### Searching films that contain lanthanum for a chosen electron affinity

Out of 11 films that contain lanthanum, which one comes to an electron affinity of 3.926 eV, within 0.080 eV? We check the candidates one after another with PBE in CP2K. The mean nearest-neighbour distance of every candidate is known from previous calculations. Here they are:

| candidate | crystal structure | film | mean nearest-neighbour distance (Å) |
|---|---|---|---|
| LaTaO4(100) | I-4m2 | 6.0 Å | 2.00 |
| LaLu2AlO6(11-20) | – | 8 Å, Al at the surface | 1.96 |
| NaLaO2(001) | I4_1/amd | 11.4 Å | 2.40 |
| LaCuO2(11-20) | R-3m | 5.7 Å | 1.95 |
| LaLu2YO6(11-20) | – | 8 Å, Y at the surface | 2.17 |
| LaAgO2(11-20) | R-3m | 7.7 Å | 2.12 |
| LaLuO3(11-20) | – | 8 Å, La at the surface | 2.19 |
| La2O3(0001) | P-3m1 | 12.1 Å | 2.45 |
| LaTi2TaO8(100) | I-4m2 | 10.6 Å | 1.87 |
| LaLu2ScO6(11-20) | – | 8 Å, Sc at the surface | 2.10 |
| LaCl3(0001) | P6_3/m | 8.7 Å | 2.82 |

Past results for films that contain lanthanum point the way, since a larger mean nearest-neighbour distance in these crystals has mostly come with a smaller electron affinity.

1. The first candidate is LaTaO4(100), with an electron affinity of 3.269 eV.
2. That is too low, so the next pick has a smaller mean nearest-neighbour distance: LaTi2TaO8(100), at 1.87 Å. It gives 3.936 eV.

That settles it: this crystal is the one we were after.